My aim was a crystal with a mean nearest-neighbour distance of 2.820 Å, within 0.050 Å, chosen from 11 crystals that contain sodium. I calculated each candidate's mean nearest-neighbour distance in turn with PBE in VASP. Each candidate's mean atomic mass was available before the search:

```
candidate      structure  mean atomic mass (u)
NaAsF4              R-3m                 28.98
Na2Mn2BiAs          P4mm                 73.29
NaScBi2P2             Pm                 91.31
NaLi2CuMoSe4       P-42m                 56.92
NaAgIBr              R3m                 84.42
RbNaSe              Cmcm                 62.48
Na3NbO8            I-42m                 24.16
Na2PdO6              R-3                 27.60
Cs4Na3LiSi2O8         P1                 43.98
Na2LiOs2O6           R-3                 48.12
NaTaN2              R-3m                 57.99
```

In earlier results for crystals that contain sodium, a higher mean atomic mass is mostly paired with a larger mean nearest-neighbour distance. I used that pattern to decide which candidate to try.

First up is Na2PdO6, with a mean nearest-neighbour distance of 1.714 Å. The value is too low, so the next candidate has a higher mean atomic mass: NaAgIBr, at 84.42 u, giving 2.966 Å. By a straight line through the last two points, the target should lie at a mean atomic mass near 77.79 u. I chose Na2Mn2BiAs (73.29 u) and got 2.818 Å. This crystal fits the target of 2.820 Å, and I stopped there after three runs.